**Screening crystals of space group R3m that contain selenium for a target minimum direct gap**

Among 16 crystals of space group R3m that contain selenium, we look for a minimum direct gap of 0.42 eV, allowing 0.06 eV. Candidates are calculated one after another with r2SCAN+rVV10 in the unnamed code.

Earlier calculations provide the following volumes per atom for the candidates.

| candidate | volume per atom (Å³) |
|---|---|
| Ga2TeSe | 27.460 |
| Cd2TeSe | 31.415 |
| MgPbSeS | 27.141 |
| Sc2TeSe2 | 25.783 |
| BiSbSe3 | 28.086 |
| Sc2GeSe4 | 24.513 |
| GeBi2Se4 | 27.764 |
| ZnCdSe2 | 25.308 |
| Hg2Pb2SeS3 | 30.640 |
| Ge4SnTe4Se | 27.353 |
| SnSb2Te2Se2 | 29.870 |
| WSe2 | 20.716 |
| GeSb2Se4 | 25.923 |
| MoSe2 | 20.644 |
| Zn4CdSe2S3 | 21.650 |
| Cd2Hg2SeS3 | 26.122 |

For crystals of space group R3m that contain selenium, earlier results suggest that the minimum direct gap is mostly smaller where the volume per atom is larger, and the search follows this trend.

Our first calculation, for Ga2TeSe, yields 0.86 eV. The result is above the target. Next is SnSb2Te2Se2, with a larger volume per atom of 29.870 Å³, giving 0.19 eV. A straight line through the last two results puts the target at a volume per atom of about 29.043 Å³. The closest remaining candidate is BiSbSe3 (28.086 Å³), which gives 0.36 eV. The search ends here, since this crystal is the one that matches 0.42 eV.